The aim is to find the share of As replaced by P at which GaAlAs2 (Cm) has a band gap of 2.03 eV, to within 0.02 eV. Each trial setting is calculated with HSE06 using VASP. Before these calculations, all structures were relaxed with a different method, r2SCAN. Runs are available at 0, 33.3, 50, 83.3 and 100 % and at no other settings.

The first run, at 100 %, gives 2.33 eV. With the first run at a limit of the range and its value too high, the remaining choices all lie on one side. The run at 50 % yields 2.18 eV. The result moved the right way but is still short of the target, so we go on to 0 %, which gives 2.02 eV. This is within the tolerance, so the search is complete. Interpolation between the runs puts the setting for 2.03 eV itself at about 3.1 %.